**Search among crystals that contain zirconium for a target mean nearest-neighbour distance**

To find which of 12 crystals that contain zirconium reaches a mean nearest-neighbour distance of 2.1824 Å within 0.0200 Å, we ran PET-MAD-S 1.6 calculations in UPET, one candidate at a time.

Each candidate's mean atomic mass was available before the search:

```
candidate,mean atomic mass (u)
ZrHfNbN3 (P3m1),67
ZrCrO5 (Pm),32
Ca2ZrHfO6 (Fm-3m),45
ZrC (zinc blende),52
Zr3TiN2 (Imma),58
ZrTiPb2O6 (Pmm2),65
ZrHf2CN (R3m),95
ZrO2 (P4_2/nmc),41
ZrHfTi2O8 (Cm),41
ZrHfSiO6 (P2),44
ZrGa (Pnma),80
Zr3NbMo2N6 (Cm),54
```

Among crystals that contain zirconium, a higher mean atomic mass had mostly gone with a larger mean nearest-neighbour distance in earlier results, and we chose candidates accordingly. The search began with ZrO2. Its mean nearest-neighbour distance was 2.0706 Å. This was too low, so a crystal with a higher mean atomic mass came next: ZrC, whose mean atomic mass is 52 u. It gave 2.2020 Å. This was the crystal we were looking for, so the search ended after two runs.